We search for the strain along [010] under uniaxial stress that brings the volume per atom of VPt (Pmma) to 14.126 Å³. The tolerance is 0.020 Å³. All runs use MEAM in LAMMPS 22 Jul 2025. Calculations can be done for -1.6, -0.8, 0, +0.8 and +1.6 % and for no other setting.

We start at −0.8 %. The result is 13.979 Å³. The current value is too low. The next setting follows from physics, because stretching a crystal usually gives it more volume. We choose 0 %. It yields 14.040 Å³. A straight line through the last two runs reaches the target at about +1.13 %. The nearest available setting is +0.8 %. It gives 14.131 Å³. This result meets the target. The search stops after three runs.